This brief searches 10 crystals that contain nitrogen for one whose band gap is 4.2 eV, to within 0.1 eV. Each candidate is calculated in turn with LDA, using Quantum ESPRESSO. Before these calculations, all structures were relaxed with r2SCAN. The candidates and their known values of the mean atomic mass are given below.

```
candidate   structure  mean atomic mass (u)
AlIn3N4          P3m1                 53.43
Nb8CN7           C2/m                 53.33
Ta3W3N4          P4mm                115.04
La3Ni2B2N3     I4/mmm                 59.78
Sc4InN5          R-3m                 36.47
YIn5N6           P31m                 62.25
In3As2N        Cmc2_1                 84.72
Si3N4          P6_3/m                 20.04
Sc3In2N5          R3m                 43.45
Ca2BrN           R-3m                 43.52
```

The choice here is guided by earlier results for crystals that contain nitrogen: a higher mean atomic mass mostly comes with a smaller band gap.

The first candidate is In3As2N, and its band gap comes out as 0.0 eV. This is too low, so a crystal with a lower mean atomic mass is tried next: Sc4InN5, whose mean atomic mass is 36.47 u. It gives 0.4 eV. Too low. A lower mean atomic mass should help, so Si3N4 (20.04 u) comes next and yields 4.2 eV. That matches the target of 4.2 eV, so this is the crystal that was sought.